To find a crystal with a minimum direct gap of 1.72 eV within 0.20 eV among 15 crystals that contain silicon, candidates are calculated one after another with r2SCAN+D4 in VASP 6.6.1. The calculations rest on structures relaxed earlier with PBEsol. Known values of mean atomic mass for the candidates are as follows.

```
candidate    structure  mean atomic mass (u)
SiC        zinc blende                  20.0
Li4SiCS6            C2                  21.7
CsAlSiO4        Pna2_1                  36.0
Na2SiO3         Cmc2_1                  20.3
Cs2SiTe4           P-1                 114.9
SiO2            P3_221                  20.0
SiO2             I-42d                  20.0
SiO2          P4_12_12                  20.0
Cs2SiSe4          C2/m                  87.1
SiO2            rutile                  20.0
SiO2          P4_32_12                  20.0
SiO2            P3_121                  20.0
Si3N4            I-43d                  20.0
SiO2          I4_1/amd                  20.0
Si3N4            Fd-3m                  20.0
```

Within crystals that contain silicon, those with a higher mean atomic mass have mostly shown a smaller minimum direct gap in earlier results, and the selection follows this rule.

For SiO2 (P3_221), the first candidate, the result is 6.77 eV. The value is too high, which points to a higher mean atomic mass. The next candidate, Cs2SiTe4 at 114.9 u, gives 1.53 eV. With this result the crystal sought is found, and no further candidates are examined.